Using PBEsol in SIESTA, I searched for the shear strain between [001] and [110] at which BAs (zinc blende) has a minimum direct gap of 3.03 eV, to within 0.02 eV. The available runs cover 0, +1.12, +2.25 and +3.38 % and nothing in between.

I start at +1.12 % and get 3.19 eV. The value is too high. With a single run I cannot tell the direction, so I make a second run at +2.25 %, which gives 3.04 eV. That is close enough, so no further runs were needed.